Task: among 11 crystals that contain gallium, identify one whose effective hole mass is 0.289 mₑ to within 0.009 mₑ. The effective hole mass is obtained with r2SCAN+D3(BJ) calculations in the unnamed plane-wave code, one crystal at a time.

For reference, earlier calculations provide the minimum direct gap of every candidate:

| candidate | structure | minimum direct gap (eV) |
|---|---|---|
| AlGa2As3 | P3m1 | 1.4 |
| Al4GaN5 | R-3m | 5.0 |
| AlGaIn4P6 | Cm | 1.5 |
| GaIn3Se3S | Pm | 1.0 |
| Ga3InTe4 | P3m1 | 0.9 |
| AlGa2In3Se3S3 | Cm | 1.3 |
| AlGa2Sb3 | P3m1 | 0.8 |
| AlGa2P3 | P3m1 | 2.2 |
| Ga4Se3S | Cm | 1.6 |
| Ga5AsP4 | Imm2 | 1.8 |
| AlGa7P8 | P-4m2 | 1.8 |

Earlier results suggest that, for crystals that contain gallium, a larger minimum direct gap usually comes with a larger effective hole mass, so we choose accordingly.

Candidate 1 is AlGaIn4P6, with an effective hole mass of 0.221 mₑ.

The result is too low, so a crystal with a larger minimum direct gap comes next: Ga5AsP4, with a minimum direct gap of 1.8 eV. It gives 0.252 mₑ.

A linear estimate from the last two results gives a minimum direct gap of roughly 2.2 eV. The closest remaining candidate is AlGa2P3, at 2.2 eV, which gives 0.286 mₑ.

We have found the crystal matching 0.289 mₑ, after three runs.